# Looking through crystals of three elements for the right degree of spin polarisation near the Fermi level

I went looking among 12 crystals of three elements for one with a degree of spin polarisation near the Fermi level of 97.47 % (tolerance 2.00 %), running VASP 6.6.1 with RPBE on one candidate after another. The structures themselves come from an earlier relaxation with PBEsol. These are the candidates, each with its known mean atomic mass:

```
candidate  structure  mean atomic mass (u)
CrInF5          Immm                  37.4
FeNi6Pt       P4/mmm                  75.4
VTeO          Pmn2_1                  64.8
LaFeNi4        P-6m2                  71.6
VSeO          Pmn2_1                  48.6
CrAlF5          Immm                  24.9
BaTi3O6          R32                  37.7
MnCo4Ni3       P-4m2                  58.3
FeCo2Ni2        C2/m                  58.2
CrGaF5          Immm                  31.0
MnFe2Co         P4mm                  56.4
CoNiPd2         Pmm2                  82.6
```

The choice was guided by earlier results on crystals of three elements: those with a higher mean atomic mass mostly have a lower degree of spin polarisation near the Fermi level.

The first crystal I calculated was VSeO, which gave 68.17 %.

As the last result was too low, the search moved to a lower mean atomic mass and took CrAlF5 (24.9 u), giving 100.00 %.

Joining the last two results with a straight line, I expected the target at a mean atomic mass of roughly 26.8 u. So I took CrGaF5 (31.0 u) and got 100.00 %.

The result exceeded the target, and a candidate with a higher mean atomic mass was chosen, CrInF5 at 37.4 u. This gave 100.00 %.

Too high. Next I took BaTi3O6, whose mean atomic mass is higher (37.7 u), and got 96.16 %.

So this is the crystal I was looking for, and I stopped after five runs.